Using CP2K 2026.2 with PBE+D3(BJ), we search for the biaxial strain in the (0001) plane giving Cd2TeSe (R3m) a mean nearest-neighbour distance of 2.7036 Å, within 0.0010 Å. We can run at 0, +1, +2 and +3 % only.

A first run at +3 % returns 2.7293 Å. It is known that stretching a crystal usually moves its atoms apart. As the current value is too high, the search moves to +1 % and obtains 2.7123 Å. From a straight line through the two latest results, the target should lie near 0.0 %. The closest setting, 0 %, gives 2.7041 Å. This lies within the tolerance of the target, so the search ends after three runs.